# Setting the density of MgAl3B8 (Pmmm) through the choice of biaxial strain in the (001) plane

Which biaxial strain in the (001) plane gives MgAl3B8 (Pmmm) a density of 2.932 g/cm³, within 0.010 g/cm³? Runs with PBE in CP2K 2026.2 settle it. You can run the calculation at 0, +1.2, +2.4 and +3.6 %, but at no other setting.

A first calculation at 0 % yields 3.038 g/cm³.

The value so far is too high. Since stretching a crystal usually lowers its density, the next setting is +2.4 %, which gives 2.906 g/cm³.

Since the runs at 0 % and +2.4 % bracket the target, we try +1.2 % in between and get 2.971 g/cm³.

No setting reaches the target 2.932 g/cm³ within the tolerance. The target lies between the results for the neighbouring settings +1.2 % and +2.4 %, and the closer one is +2.4 % with 2.906 g/cm³. Linear interpolation puts the target at about +1.9 %.